Finding a crystal with the wanted ionisation energy among films with (001) faces that contain silicon

We have 13 films with (001) faces that contain silicon and want the one whose ionisation energy is 5.0 eV, give or take 0.2 eV. Using HSE06@PBE in GPAW, we compute the ionisation energy candidate by candidate. The crystal structures had been relaxed beforehand, using PBE. For reference, these are the band gaps of the candidates from earlier calculations.

| candidate | crystal structure | film | band gap (eV) |
|---|---|---|---|
| MgSiO3(001) | C2/m | 11.1 Å | 4.32 |
| Mg3Si3S2O7(001) | – | 7 Å, S at the surface | 2.87 |
| SiGe2(001) | Cmcm | 16.4 Å, H-capped | 0.82 |
| SiO2(001) | P4_32_12 | 5.3 Å | 5.24 |
| Si(001) | Cmcm | 6.4 Å, H-capped | 1.35 |
| BaSiN2(001) | Cmce | 7.7 Å | 2.69 |
| SiGeO4(001) | P2_1/c | 7.1 Å | 4.87 |
| SiGeN2O(001) | P2_1 | 9.7 Å | 3.96 |
| PtSiS(001) | P2_13 | 5.8 Å | 1.49 |
| Si4Ge(001) | C2/m | 8.3 Å, H-capped | 2.18 |
| SiGe(001) | Pmma | 22.4 Å, H-capped | 1.28 |
| Si3Ge(001) | P2/m | 20.3 Å, H-capped | 1.21 |
| Mg3Si3Se2O7(001) | – | 7 Å, Se at the surface | 2.01 |

We can use a trend from earlier results. For films with (001) faces that contain silicon, the ionisation energy is mostly higher where the band gap is larger. We begin with SiGeO4(001), which gives 8.5 eV. Above the target, so we choose PtSiS(001), whose band gap of 1.49 eV is smaller, and obtain 6.1 eV. That is too high, so next we take a crystal with a smaller band gap: SiGe2(001), whose band gap is 0.82 eV. It gives 4.5 eV. By a linear estimate, the target should sit at a band gap near 1.03 eV. So we try Si3Ge(001), whose band gap of 1.21 eV is closest, and obtain 4.7 eV. The value is too low. Going to a larger band gap, the next candidate is Si(001) at 1.35 eV, giving 4.9 eV. This crystal meets the target, and we stop after five runs.